The task is to find the pressure at which the mean nearest-neighbour distance of Co2Ni2RuSi10 (I4mm) reaches 2.279 Å, within 0.002 Å, using PBEsol calculations in VASP 6.6.1. Runs are possible at 0, 4, 8 and 12 GPa only, so the answer has to be one of these settings.

The first run, at 12 GPa, gives 2.266 Å. The value so far is too low. Since pressure usually brings the atoms closer together, the next setting is 4 GPa, which gives 2.294 Å. According to a straight line through the two latest runs, the target should be met near 8.3 GPa. The nearest setting, 8 GPa, gives 2.279 Å. With this value inside the tolerance, the search stops after three runs.

Below, the runs are collected in the order in which they were performed.

| pressure (GPa) | mean nearest-neighbour distance (Å) |
|---|---|
| 12 | 2.266 |
| 4 | 2.294 |
| 8 | 2.279 |